Which of the crystals of space group I-4 has the wanted maximum zone-centre phonon frequency without LO shift

Here are 10 crystals of space group I-4. We want one whose maximum zone-centre phonon frequency without LO shift comes to 431.5 cm⁻¹, within 8.0 cm⁻¹. Candidates are calculated one after another with PET-MAD-S 1.6+D3(BJ) in UPET 0.3.1. For each candidate, the volume per atom comes from earlier calculations. They are listed below.

```json
[
  {"candidate": "ZnSnPbSe4", "volume per atom (Å³)": 30.650},
  {"candidate": "GaAsS4", "volume per atom (Å³)": 23.403},
  {"candidate": "Ga4InAs5", "volume per atom (Å³)": 23.477},
  {"candidate": "AlGa4P5", "volume per atom (Å³)": 19.997},
  {"candidate": "ZnAlInS4", "volume per atom (Å³)": 21.924},
  {"candidate": "AlGaAg2Se4", "volume per atom (Å³)": 24.272},
  {"candidate": "InAsS4", "volume per atom (Å³)": 25.503},
  {"candidate": "AlGaAg2S4", "volume per atom (Å³)": 21.015},
  {"candidate": "ZnAlBS4", "volume per atom (Å³)": 18.428},
  {"candidate": "AlGa4As5", "volume per atom (Å³)": 22.469}
]
```

Past calculations on crystals of space group I-4 point to a trend. A larger volume per atom mostly comes with a lower maximum zone-centre phonon frequency without LO shift. This guides the choice of candidates. The search opens with ZnAlBS4. Its maximum zone-centre phonon frequency without LO shift is 646.6 cm⁻¹. That is too high, so the next candidate should have a larger volume per atom. The choice is AlGaAg2Se4, whose volume per atom is 24.272 Å³. It gives 348.7 cm⁻¹. The last two results define a straight line. It reaches the target at a volume per atom of roughly 22.648 Å³. AlGa4As5, at 22.469 Å³, is the nearest candidate left, and it gives 352.9 cm⁻¹. The result falls short. We turn to a crystal with a smaller volume per atom: AlGa4P5, at 19.997 Å³. Its result is 432.5 cm⁻¹. The result falls within the tolerance. This is the crystal the search set out to find.